Calculations with LDA in GPAW 26.7.0 are used to find the number of layers at which WSe2 (P6_3/mmc) has a band gap of 1.018 eV, to within 0.030 eV. All structures used here had first been relaxed with rev-vdW-DF2. The choice is limited to 1, 2, 3 and 5 layers, because runs were possible only at these settings.

A first run at 1 layer results in 1.613 eV. With the first run at the limit of the range and its value too high, only the settings on the far side were left to try. 2 layers came next and gave 1.326 eV.

The last step was in the right direction but too short. Continuing to 3 layers gives 1.145 eV. Going in the same direction, the next run is at 5 layers, since the last step was not large enough. The result is 1.029 eV. The run at 5 layers gives 1.029 eV, which meets the target of 1.018 eV. In total, four runs were needed.